Here we search 13 crystals that contain potassium for one with a band gap of 9.28 eV, accepting a deviation of 0.30 eV. The calculations, made one candidate at a time, use B3LYP in VASP. It should be mentioned that the crystal structures were taken from an earlier relaxation with r2SCAN.

For every candidate the mean atomic mass is already known, as listed in the following table.

<table>
<tr><th>candidate</th><th>structure</th><th>mean atomic mass (u)</th></tr>
<tr><td>K5LiS3</td><td>P-62m</td><td>33</td></tr>
<tr><td>CsK3F4</td><td>Pm-3m</td><td>41</td></tr>
<tr><td>Cs7KF8</td><td>Fm-3m</td><td>70</td></tr>
<tr><td>Rb2KScF6</td><td>Fm-3m</td><td>37</td></tr>
<tr><td>K5NaS3</td><td>P-62m</td><td>35</td></tr>
<tr><td>CsKF2</td><td>P4/mmm</td><td>53</td></tr>
<tr><td>KGaF4</td><td>I-4m2</td><td>31</td></tr>
<tr><td>K3Ta3B2O12</td><td>P-62m</td><td>44</td></tr>
<tr><td>KScF4</td><td>I-4m2</td><td>27</td></tr>
<tr><td>KF</td><td>rock salt</td><td>29</td></tr>
<tr><td>Rb2KAlF6</td><td>Fm-3m</td><td>35</td></tr>
<tr><td>KAlF4</td><td>I-4m2</td><td>24</td></tr>
<tr><td>KAg3Se2</td><td>C2/m</td><td>87</td></tr>
</table>

Earlier results for crystals that contain potassium show that those with a higher mean atomic mass mostly have a smaller band gap. We use this trend to guide our choice.

For the first run we choose CsK3F4, and obtain 7.18 eV. The result lies below the target. We therefore turn to KF, which has a lower mean atomic mass of 29 u, and obtain 8.49 eV. Because this is too low, the next run is for KAlF4, a crystal with a lower mean atomic mass (24 u). It yields 9.09 eV. Its value matches the target of 9.28 eV within the tolerance, so this crystal is the one we sought.